This page records a search for the strain along [100] under uniaxial stress that brings the density of CaGaPt (Pnma) to 8.63 g/cm³ (tolerance 0.01 g/cm³), using PBEsol in the unnamed code. I have -2, -1, 0, +1 and +2 % to choose from when setting up runs, and nothing in between.

Starting at 0 %, I get 8.70 g/cm³.

The result so far is too high. Since stretching a crystal usually lowers its density, I moved to +2 %, which gives 8.63 g/cm³. This meets the target of 8.63 g/cm³ within the tolerance, and I stopped after two runs.